## Finding a crystal with a set mean nearest-neighbour distance among crystals of space group Cm

Question: which of 11 crystals of space group Cm reaches a mean nearest-neighbour distance of 2.10 Å, within 0.03 Å? I compute candidates one by one using PBEsol in VASP 6.6.1.

The table shows the mean atomic mass, which is known for all candidates.

```
candidate	mean atomic mass (u)
Sb4Te3Se3	110.68
In2Ag2Si	94.69
MgZnCd2O4	47.31
SiGeSn	73.14
CaHf2ZnO4F4	50.20
Cd6TeSe3S2	91.92
MgIn2As	82.22
Co2Ni4PtIrSi8	60.29
YSc2AlGaN5	34.56
Zn3CdTeSe2S	78.27
Al6Sb3AsP2	55.34
```

I rely on a trend from earlier results for crystals of space group Cm: those whose mean atomic mass is higher mostly have a mean nearest-neighbour distance that is larger. My first run is for MgIn2As. The mean nearest-neighbour distance is 2.75 Å. That is too high, so I turn to a crystal with a lower mean atomic mass: YSc2AlGaN5, at 34.56 u. It gives 2.10 Å. This crystal fits the requirement. Search complete.